The question was at which biaxial strain in the (0001) plane the volume per atom of AlGaAsN (P3m1) reached 15.440 Å³, within 0.030 Å³. We answered it with PET-OMAD-S calculations in UPET. We could run the calculations at -3, -2, -1 and 0 % and at no other settings.

A first run at 0 % came out at 16.058 Å³. So far the result was too high. It is known that stretching a crystal usually gives it more volume. That pointed to -1 % as the next setting. The run gave 15.860 Å³. Fitting a straight line to the last two points gave about -3.1 %. At -3 %, the nearest available setting, the value was 15.423 Å³. This lay within the tolerance of the target, so we stopped.